Adjusting pressure to reach a chosen lattice parameter c in SiC (R3m)

Aim: find the pressure at which the lattice parameter c of SiC (R3m) reaches 37.512 Å, within 0.050 Å. Calculations with PBEsol in Quantum ESPRESSO answer this. Runs are possible only at 0, 5, 10 and 20 GPa.

At 0 GPa, the first run gives 37.768 Å. The value so far is too high. Since pressure usually shortens the lattice parameters, the next setting is 5 GPa. It gives 37.496 Å.

This is within the tolerance. The search ends. Interpolation between the runs puts exactly 37.512 Å at about 4.71 GPa.